Which share of Ta replaced by Nb gives TaSi2 (P6_222) a lattice parameter c of 6.6071 Å, within 0.0006 Å? Calculations with PBE in VASP settle this. Only 0, 33.3, 66.7 and 100 % are available as settings for the runs.

At 33.3 %, the first calculation yields 6.6001 Å. Since the value is too low and one point gives no direction, we add a run at 0 %, which yields 6.5951 Å.

The linear estimate from the last two runs points to about 80 %, so we run the nearest setting, 66.7 %, and get 6.6043 Å. A straight line through the last two points meets the target at roughly 87 %. At 100 %, the nearest setting, we get 6.6075 Å. The result falls within the tolerance, and we stop after four runs.